## Finding the biaxial strain in the (100) plane that gives Al4Ga3As6P (Cm) a target mean nearest-neighbour distance

For Al4Ga3As6P (Cm), the mean nearest-neighbour distance should come to 2.4324 Å, within 0.0020 Å. Calculations with PET-MAD-S 1.6 in UPET determine the biaxial strain in the (100) plane needed. Calculations are available only at the following settings: -2, -1, 0, +1 and +2 %.

The search begins at -1 %, with a result of 2.4184 Å.

So far the result is too low. It is known that stretching a crystal usually moves its atoms apart. The search therefore continues with 0 % and obtains 2.4316 Å.

That falls within the tolerance, which ends the search. It took two runs in total.